Calculations with r2SCAN in VASP determine the pressure at which the density of RbHf2GaO6 (P4/mmm) comes to 7.278 g/cm³, within 0.020 g/cm³. The choice of setting is restricted to 0, 2.5, 5, 7.5 and 10 GPa.

A first run at 2.5 GPa yields 7.114 g/cm³. With the value too low and given that pressure raises the density, the next run uses 7.5 GPa. It gives 7.314 g/cm³.

The target lies between the results at 2.5 GPa and 7.5 GPa, so the next run is at 5 GPa, between them. It gives 7.217 g/cm³. The search ends without a match. Settings 5 GPa and 7.5 GPa are neighbours whose results bracket 7.278 g/cm³, yet both fall outside the tolerance. Closest is 7.5 GPa, at 7.314 g/cm³, and a straight line between the two results meets the target near 6.6 GPa.